Problem: find the pressure at which the lattice parameter b of KLaZrTiO6 (P2/m) reaches 4.051 Å within 0.002 Å. The lattice parameter b is calculated with PET-OMat-S in UPET. Only the settings 0, 1.5, 3, 4.5 and 6 GPa can be computed.

The first run, at 6 GPa, gives 4.035 Å.

Present result: too low. Relevant relation: pressure usually shortens the lattice parameters. Next setting: 3 GPa. Result at 3 GPa: 4.050 Å.

The deviation from 4.051 Å is within the tolerance. The search is complete after two runs.